Which of 11 crystals of three elements has a maximum zone-centre phonon frequency without LO shift of 417.91 cm⁻¹, within 20.00 cm⁻¹? We calculate the maximum zone-centre phonon frequency without LO shift for one candidate at a time, with GFN1-xTB in tblite 0.8.0. The table gives the known mean atomic mass of each candidate.

```
candidate	mean atomic mass (u)
In5As3P2 (R3m)	86.1
Al8As5P3 (P2)	42.7
Si2GeC (P-4m2)	35.2
CuAg3Cl4 (P-43m)	66.1
InB3P4 (R3m)	33.9
Ga5SbAs6 (Pmm2)	76.7
HfW3Se8 (P1)	113.5
In5SbAs4 (Imm2)	99.6
In3AsP2 (Imm2)	80.2
HfSi4C5 (P3m1)	35.1
B5P3N2 (Imm2)	17.5
```

For crystals of three elements, earlier results link mean atomic mass and maximum zone-centre phonon frequency without LO shift. Where the mean atomic mass is higher, the maximum zone-centre phonon frequency without LO shift is mostly lower. This helps us pick candidates. We begin with Ga5SbAs6 and obtain 241.33 cm⁻¹. This is too low. So we pick a crystal with a lower mean atomic mass: CuAg3Cl4, with 66.1 u. It gives 246.02 cm⁻¹. This lies below the target. So we move to a lower mean atomic mass. Al8As5P3 has 42.7 u and gives 405.34 cm⁻¹. It is within the tolerance, so the search ends with this crystal.